Biaxial strain in the (001) plane at which Si4Sn (Cm) attains the wanted in-plane stress

The biaxial strain in the (001) plane at which the in-plane stress of Si4Sn (Cm) reaches -4.3 GPa within 0.4 GPa is sought. It is determined by PBEsol calculations with VASP. Calculations can be carried out only at -2.4, -1.2, +1.2 and +2.4 %.

At +2.4 %, a value of 3.8 GPa is obtained.

It is known that more stretching needs more tensile stress. With the current value too high, +1.2 % was therefore chosen next, and 2.0 GPa was obtained.

A linear estimate from the last two runs puts the target near -3.0 %. At -2.4 %, the closest setting available, -4.2 GPa is obtained.

Since the target is reached within the tolerance, the search is complete.